The aim is to find the pressure at which FePd (P4/mmm) has a lattice parameter a of 2.6848 Å, within 0.0020 Å. The lattice parameter a is calculated with r2SCAN in VASP. Only the settings 0, 2.5, 5, 7.5 and 10 GPa are accessible to the calculations.

The search starts at 0 GPa, which gives 2.7099 Å.

With the result too high, the search turns to the side indicated by physics: pressure usually shortens the lattice parameters. Accordingly, 2.5 GPa is run next and returns 2.6966 Å.

A straight line through the last two runs reaches the target at about 4.7 GPa. The nearest available setting is 5 GPa, which gives 2.6853 Å.

This is within the tolerance of the target, and the search stops after three runs.